Objective: the biaxial strain in the (0001) plane at which MoSe2 (P6_3/mmc) has a band gap of 1.181 eV, to within 0.004 eV. Method: HSE06@PBE as implemented in GPAW 26.7.0. Geometries were taken from a preceding PBE+D3(BJ) relaxation. Calculations are available only at the following settings: -1.6, -0.8, 0, +0.8 and +1.6 %.

An initial run at -1.6 % gives 1.206 eV.

With the first result, obtained at the end of the range, exceeding the target, the remaining candidates all lie on one side. -0.8 % follows and yields 1.179 eV. This meets the target of 1.181 eV within tolerance, and the search stops.